## Tuning Co4Ni3Cu5 (Pmm2) to a set lattice parameter a through the share of Ni replaced by Pt

The lattice parameter a of Co4Ni3Cu5 (Pmm2) depends on the share of Ni replaced by Pt. Which share of Ni replaced by Pt gives 2.63 Å, within 0.01 Å? PBE calculations in VASP are used to find out. Runs are available only at 0, 33.3, 66.7 and 100 %.

Starting at 0 % gives 2.49 Å. First run: extreme setting, value too low. Remaining settings lie on one side. Run at 33.3 % gives 2.56 Å.

The last two runs, joined by a straight line, point to about 67 %. The closest available setting is 66.7 %, which gives 2.62 Å. This meets the target of 2.63 Å. No further runs.